Target: a band gap of 2.54 eV, within 0.10 eV. Candidates: 8 crystals of space group I4/mcm. Method: HSEsol in the unnamed plane-wave code, one candidate per run. Structural relaxation was done in advance, with r2SCAN. The following table gives the mean atomic mass of each candidate, known before the search.

\begin{tabular}{lr}
\hline
candidate & mean atomic mass (u) \\
\hline
AlInO3 & 38 \\
AlGaO3 & 29 \\
ZnPbTe2 & 132 \\
Nb2Ni & 82 \\
VMo4Si2Ge & 70 \\
ScAlO3 & 24 \\
CoMo2 & 84 \\
AlBiO3 & 57 \\
\hline
\end{tabular}

For crystals of space group I4/mcm, earlier results link a higher mean atomic mass to a smaller band gap in most cases. Candidates are chosen with this in mind.

1. First, Nb2Ni is calculated. Result: 0.00 eV.
2. Below target, so the next candidate is ScAlO3, with a lower mean atomic mass of 24 u. It gives 4.45 eV.
3. By a linear estimate, the target corresponds to a mean atomic mass of about 49 u. Among the remaining crystals, AlBiO3 at 57 u is closest. It gives 2.55 eV.

This matches 2.54 eV within the tolerance. The search ends here.